Task: find the share of Li replaced by Na at which the volume per atom of LiF (rock salt) reaches 11.97 Å³, within 0.20 Å³. Calculations use PBE in the unnamed code. No settings other than 0, 25, 75 and 100 % can be run.

The initial calculation is made at 0 % and returns 8.42 Å³.

Setting 75 % was chosen next. The first run, at the end of the available range, had given a value below the target, which leaves only settings on one side. The run with 75 % gives 12.06 Å³.

This agrees with the target within tolerance, which ends the search.

Interpolation gives approximately 73.1 % for an exact value of 11.97 Å³.